Finding a crystal with a given band gap among crystals that contain zinc

Using r2SCAN in GPAW, we look through 15 crystals that contain zinc one by one for a band gap of 2.9 eV, within 0.1 eV.

Earlier calculations provide the formation energy for every candidate, shown here.

```
candidate          formation energy (eV/atom)
Zn3Cd2SeS4 (Cm)                         -0.89
Zn2SeS (P-4m2)                          -0.92
Mg3Zn3Al4N8 (C2)                        -0.85
Mg2ZnCd3S6 (P2/m)                       -1.01
Mg3Zn2Cd3Se8 (Pm)                       -1.03
Zn2CdCuO4 (P3m1)                        -1.17
ZnAg2SnS4 (I-4)                         -0.52
ZnAg2SnH8 (P3m1)                         0.47
ZnCdSiGeO6 (Pc)                         -1.85
ZnAlGaS4 (I-4)                          -1.07
MgZnO2 (Fd-3m)                          -2.24
Ba2ZnB2O6 (R-3m)                        -2.70
Mg3Zn3Se4O2 (R32)                       -1.08
ZnSiO3 (R-3c)                           -2.08
Zn5Te3Se2 (C2/m)                        -0.33
```

Among crystals that contain zinc, a higher formation energy has mostly gone with a smaller band gap in earlier results. We use this to choose the next candidate.

1. A first calculation, for Zn3Cd2SeS4, yields a band gap of 1.8 eV.
2. Too low, then, so we look for a lower formation energy and pick Zn2CdCuO4 (-1.17 eV/atom). The result is 0.0 eV.
3. For Zn2CdCuO4, the result moves away from the target, which the rule of thumb did not lead us to expect. Other factors besides the formation energy must play a part, so the search goes on. Since the value is too low, a crystal with a lower formation energy comes next. That is Ba2ZnB2O6, at -2.70 eV/atom, and it yields 4.4 eV.
4. The linear estimate from the last two results is a formation energy of about -2.18 eV/atom. The closest remaining candidate is MgZnO2, at -2.24 eV/atom, which gives 3.5 eV.
5. The last two results, taken on a straight line, reach the target at a formation energy of approximately -1.93 eV/atom. The candidate closest to this value is ZnCdSiGeO6 (-1.85 eV/atom), for which the result is 2.9 eV.

That makes this the crystal we were after, and the search is complete.